This brief records a search for the share of S replaced by O that brings the bulk modulus of ZnS (zinc blende) to 103 GPa, to within 3 GPa, using PBEsol as implemented in VASP. The admissible settings are limited to 0, 25, 50, 75 and 100 %.

Starting at 0 %, the value obtained is 79 GPa.

An extreme setting was used for the first run, and the resulting value fell short of the target. The remaining settings all lie on one side of it. Of these, 50 % came next and gave 103 GPa. With this result inside the tolerance, the search stops.